**Search for the strain along [001] under uniaxial stress at which Mg3ZnO4 (P4/mmm) reaches a target mean nearest-neighbour distance**

Sought: the strain along [001] under uniaxial stress at which Mg3ZnO4 (P4/mmm) has a mean nearest-neighbour distance of 2.10 Å, within 0.01 Å. Calculated with vdW-DF-cx in SIESTA. The available settings are limited to -3.6, -2.4, -1.2 and 0 %.

The search starts at 0 %, with a result of 2.12 Å. The current value is too high. It is known that stretching a crystal usually moves its atoms apart. The next setting is therefore -2.4 %, giving 2.07 Å. A linear estimate through the last two results gives about -1.0 %. Nearest available is -1.2 %: 2.10 Å. This meets the target within the tolerance. The search ends after three runs.